### Finding the right biaxial strain in the (0001) plane for a chosen minimum direct gap in AlGa2As2P (P3m1)

The question here is which biaxial strain in the (0001) plane brings the minimum direct gap of AlGa2As2P (P3m1) to 0.807 eV, within 0.009 eV. We answer it with PBE calculations in VASP. The choice is limited to the settings that can actually be calculated, namely -1, -0.5, 0, +0.5 and +1 %.

We start at 0 % and get 0.768 eV. Since the result falls short and one run says nothing about the direction, we try +0.5 %, which gives 0.721 eV. A linear estimate from the last two runs points to about −0.41 %. The nearest setting we can use is −0.5 %, and it gives 0.813 eV. This meets the target of 0.807 eV within the tolerance, so no further runs are needed. In all, the search took three runs.